Which of 12 crystals of space group P-3m1 has an elastic constant C12 of 36.31 GPa within 3.00 GPa? Candidates calculated in turn with PET-OMat-S+D3(BJ) using UPET.

Earlier calculations give the following mean nearest-neighbour distance for the candidates.

| candidate | mean nearest-neighbour distance (Å) |
|---|---|
| Si2SeS3 | 2.328 |
| Cd2Sb2Te5 | 3.005 |
| In2O3 | 2.172 |
| In2S3 | 2.581 |
| Y2InN3 | 2.391 |
| Ga2TeSe | 2.516 |
| Al2S3 | 2.356 |
| Hf5Se2S8 | 2.555 |
| Sb2S3 | 2.703 |
| Ga2S3 | 2.406 |
| ZrSn3Se8 | 2.716 |
| YIn5N6 | 2.351 |

Previous results for crystals of space group P-3m1: larger mean nearest-neighbour distance, mostly lower elastic constant C12. Used to order the candidates.

Began with Cd2Sb2Te5, which gives 31.28 GPa. To bring the result up, ZrSn3Se8 is calculated next, with a smaller mean nearest-neighbour distance of 2.716 Å. It gives 38.26 GPa. Result for ZrSn3Se8: 38.26 GPa. Within tolerance. Search ends.